For K2NaAlF6 (Fm-3m), I searched for the biaxial strain in the (111) plane that gives a band gap of 7.075 eV within 0.020 eV, using calculations with PBE+D3(BJ) in VASP. The crystal structures used here had already been relaxed with PBEsol. Only -2, -1, 0, +1 and +2 % could be used as settings in my runs.

At 0 %, where I began, the value came out as 7.176 eV.

Since the result was too high and a single run did not show the direction, I ran a second calculation at -1 %, which gave 7.255 eV.

Using the last two runs for a linear estimate, I expected the target at roughly +1.3 %. At +1 %, the closest setting I had, the result was 7.082 eV.

Because this result is within the tolerance of the target, I did not need any further runs.